Using the unnamed code with r2SCAN, we search for the biaxial strain in the plane normal to [001] that brings the band gap of BeS (zinc blende) to 3.38 eV within 0.02 eV. No setting other than -3, -2.5, -2, -1.5, -1, -0.5 and 0 % can be sampled.

We start at 0 % and obtain 3.59 eV. The opening run at the edge of the range produced a value that is too high. With one side excluded, the search continues at −1 %, which yields 3.48 eV. The last two results, joined by a straight line, meet the target at roughly −1.91 %. At −2 %, the nearest setting, the calculation yields 3.37 eV. The result is close enough to the target of 3.38 eV, so no further runs are needed.